Among 12 crystals of space group I-42d, we look for one with a minimum optical phonon frequency of 29.28 cm⁻¹, to within 4.00 cm⁻¹. Candidates are calculated one after another with MACE-MPA-0 in MACE.

From earlier calculations, the mean nearest-neighbour distance of every candidate is known. The values are:

| candidate | mean nearest-neighbour distance (Å) |
|---|---|
| InAgSe2 | 2.656 |
| MgSnN2 | 2.100 |
| CuSnAs2 | 2.461 |
| TiZnN2 | 1.968 |
| CdSiAs2 | 2.467 |
| In2AsP | 2.608 |
| Cd2GeO4 | 1.914 |
| CdSnP2 | 2.562 |
| GeSe2 | 2.398 |
| LiGaS2 | 2.345 |
| LiInSe2 | 2.581 |
| CuSnP2 | 2.358 |

Earlier results for crystals of space group I-42d show that those with a larger mean nearest-neighbour distance mostly have a lower minimum optical phonon frequency. This guides the choice of the next candidate.

The first candidate is GeSe2. Its minimum optical phonon frequency comes out at 42.14 cm⁻¹. Too high. Next is a crystal with a larger mean nearest-neighbour distance, namely CuSnAs2 (2.461 Å), which gives 65.56 cm⁻¹. Contrary to the rule of thumb, CuSnAs2 lies further from the target. Hence the mean nearest-neighbour distance does not decide alone, and the search goes on. Since the value exceeds the target, we move to a larger mean nearest-neighbour distance and take InAgSe2, whose mean nearest-neighbour distance is 2.656 Å. The result is 27.53 cm⁻¹. The tolerance is met, and the search ends with this crystal.